For Ga2AsP (P-4m2), the density should reach 4.95 g/cm³, within 0.01 g/cm³. The biaxial strain in the (001) plane needed is found with PBEsol in VASP. The choice is limited to -4.5, -3, -1.5 and 0 %, since runs are possible only there.

A first run at 0 % yields 4.77 g/cm³. So far the result is too low, and stretching a crystal usually lowers its density. The search therefore continues with -1.5 %, giving 4.86 g/cm³. A linear estimate from the last two runs puts the target near -3.0 %. The closest available setting is -3 %, which gives 4.94 g/cm³. This meets the target of 4.95 g/cm³ within the tolerance after three runs.

Below, each run appears in the order in which it was made.

| strain (%) | density (g/cm³) |
|---|---|
| 0 | 4.77 |
| -1.5 | 4.86 |
| -3 | 4.94 |